### Searching among crystals of space group R3m that contain arsenic for a crystal with a chosen band gap

Among 9 crystals of space group R3m that contain arsenic, one with a band gap of 1.29 eV within 0.05 eV is sought. The calculations use HISS+SOC in the unnamed code, one candidate at a time. Before these calculations, all structures were relaxed with r2SCAN. Known values of mean atomic mass for the candidates are collected below.

```
candidate,mean atomic mass (u)
AlGa3InAs5,73
Al7Sb3As4,61
In7Sb3As4,105
In5SbAs3P,95
Ga7Sb3As4,82
Ga5SbAs3P,73
Ga3B2As5,61
B5SbAs3P,43
Al5SbAs3P,51
```

Guiding the choice is a rule from earlier results for crystals of space group R3m that contain arsenic: as mean atomic mass rises, band gap mostly falls.

For the first candidate, Ga3B2As5, the band gap comes out at 0.94 eV. Too low. Next is Al5SbAs3P, whose mean atomic mass of 51 u is lower, with a result of 1.02 eV. The value lies below the target. A candidate with a lower mean atomic mass is needed. B5SbAs3P, at 43 u, gives 1.25 eV. That matches 1.29 eV closely enough, so the search stops after three runs.